For Si7Ge3 (R3m), we look for the pressure that gives a mean nearest-neighbour distance of 2.3557 Å, accepting a deviation of 0.0020 Å. The runs are done with LAMMPS at the Tersoff level. In this protocol, the allowed settings are fixed to 0, 1.5, 3 and 6 GPa. Intermediate settings cannot be run.

At 0 GPa, the first calculation gives 2.3693 Å.

Known from physics: pressure usually brings the atoms closer together. With the current value too high, the search moves to 1.5 GPa and obtains 2.3569 Å. The result is within the tolerance, which completes the search. In total we made two runs.